Tuning the density of ZrHfTi2W8 (P3m1) by biaxial strain in the (0001) plane

Calculations with PET-MAD-S 1.6, carried out in UPET, are used to find the biaxial strain in the (0001) plane at which ZrHfTi2W8 (P3m1) has a density of 14.509 g/cm³, to within 0.040 g/cm³. At settings other than -2.4, -1.2, 0, +1.2 and +2.4 %, no runs could be done.

The calculation at 0 % serves as a starting point and gives 14.323 g/cm³. The current result is too low, and stretching a crystal usually lowers its density. This fixes the side on which the next setting is chosen. At −1.2 % the calculation gives 14.526 g/cm³.

This result is close enough to the target of 14.509 g/cm³, so the search stops here, after two runs in total. Interpolating between the calculated points, exactly 14.509 g/cm³ would be reached at about −1.10 %.